### Selection from crystals of four elements by band gap

Which of 15 crystals of four elements has a band gap of 0.41 eV, within 0.09 eV, is examined here with PBE in GPAW, the band gap being calculated for one candidate at a time.

As a starting point, the formation energy of each candidate, as determined in earlier calculations, is shown below.

```
candidate	structure	formation energy (eV/atom)
HfPtSe2S2	Imm2	-0.83
YScAlN3	Pmmm	-1.38
KTi2BiO6	Amm2	-2.41
HfGe2SnO8	I-4m2	-2.00
Ba3HfTi2O9	Pmm2	-3.14
TiNbAl2Co4	P4/mmm	-0.53
In2GeSnO7	Cm	-1.54
Na4TaSbAs4	I222	-0.34
In4Se2SCl	Cm	-0.41
CoPd3Te2S2	P3m1	-0.17
HfCo3Ir3As4	Amm2	-0.24
TiAl2Ru2W	Imm2	-0.23
ZrSi2Ge4Pb	Pm	0.07
CaSn2PbO6	I-42m	-1.77
Ti3NbSi2Ge2	Pmmm	-0.44
```

The choice of candidates was guided by earlier results for crystals of four elements, according to which those with a higher formation energy mostly show a smaller band gap.

The search is begun with In2GeSnO7, giving 1.52 eV. The result lies above the target. Accordingly, In4Se2SCl, whose formation energy of -0.41 eV/atom is higher, is calculated next and gives 0.00 eV. The last two results, joined by a straight line, indicate a formation energy of approximately -0.71 eV/atom. The candidate closest to this, HfPtSe2S2 (-0.83 eV/atom), gives 0.38 eV. This crystal meets the target within the tolerance and is thus the one being looked for.